# On the choice of strain along [0001] under uniaxial stress for a specified volume per atom in Sr3TiNb2O9 (P-3m1)

Calculations with MACE-MPA-0, carried out in MACE, are used to find the strain along [0001] under uniaxial stress at which Sr3TiNb2O9 (P-3m1) has a volume per atom of 13.168 Å³, to within 0.005 Å³. At settings other than -0.75, 0, +0.75 and +1.5 %, no runs could be done.

A first run is made at +0.75 %. It gives 13.205 Å³. The current result is too high, and stretching a crystal usually gives it more volume. This fixes the side on which the next setting is chosen. At -0.75 % the calculation gives 13.134 Å³. A straight line through the last two runs reaches the target at about -0.03 %. The nearest available setting is 0 %, which gives 13.169 Å³. With this value the tolerance is met, and the search is complete.

The runs are summarized below in the order in which they were performed.

```
strain (%)  volume per atom (Å³)
0.75                      13.205
-0.75                     13.134
0                         13.169
```